A crystal is sought among 13 crystals that contain cadmium whose minimum direct gap lies within 0.08 eV of 2.23 eV. The candidates are calculated in turn with HSEsol, run in VASP. The structures used here come from an earlier relaxation with r2SCAN.

The mean atomic mass of each candidate is known beforehand. The values are:

```
candidate           mean atomic mass (u)
Cd3Te2Se (Imm2)                    111.9
Zn5Cd3S8 (P3m1)                     57.5
Ca2CdH6 (I4/mmm)                    22.1
MgCdSnS3 (P3m1)                     58.6
V2CdO6 (Fm-3m)                      34.5
CdSe (zinc blende)                  95.7
CdCu2GeTe4 (I-4)                   102.8
Zn3CdHgS5 (R3m)                     66.9
MgCd2Se3 (Cmc2_1)                   81.0
Cd5Te4S (R3m)                      110.5
Cd4Hg2SeS5 (P3m1)                   90.8
Mg3Cd2Se2S3 (R3m)                   55.2
Mg4CdO5 (I-4m2)                     29.0
```

For crystals that contain cadmium, earlier results suggest that a higher mean atomic mass usually comes with a smaller minimum direct gap, so the choice follows that trend. The first candidate is CdCu2GeTe4. Its minimum direct gap comes out as 0.47 eV. The last value is too low. Choosing a lower mean atomic mass leads to V2CdO6, with a mean atomic mass of 34.5 u, which gives 0.88 eV. The result is below the target. The next candidate should have a lower mean atomic mass, and Ca2CdH6 (mean atomic mass 22.1 u) gives 2.23 eV. This matches the target of 2.23 eV within the tolerance. The crystal sought has been found.